The pressure is sought at which Mg3Zn2O5 (I4/mmm) has a lattice parameter c of 20.69 Å, to within 0.04 Å. The lattice parameter c is calculated with PBE using VASP 6.6.1. Calculations are available only at the following settings: 0, 5, 10 and 20 GPa.

The search starts at 0 GPa, with a result of 21.44 Å.

It is known that pressure usually shortens the lattice parameters. As the value was too high, the search moved to 5 GPa, and the result was 21.23 Å.

Linear estimation from the last two runs places the target near 17.9 GPa. The closest available setting, 20 GPa, gives 20.72 Å.

The deviation from the target is within the tolerance. The search therefore ends.